This search looks for the strain along [11-20] under uniaxial stress that brings the density of LiTiSnBiO6 (R3) to 6.554 g/cm³. A deviation of up to 0.008 g/cm³ is accepted. All runs use r2SCAN in the unnamed code. Runs were possible only at the settings 0, +0.75, +1.5 and +2.25 %.

Run one is at +0.75 %, with a result of 6.614 g/cm³.

The value obtained so far is too high. Since stretching a crystal usually lowers its density, the search moves to +1.5 %. This run gives 6.576 g/cm³.

By a linear estimate, the target lies at roughly +1.93 %. The run is made at +2.25 %, the nearest available setting. It returns 6.534 g/cm³.

Between +1.5 % and +2.25 % there is no further setting to try. The target of 6.554 g/cm³ falls between their results, yet neither is close enough. Of the two, +2.25 % comes closest with 6.534 g/cm³. A straight line through both results crosses the target at roughly +1.89 %.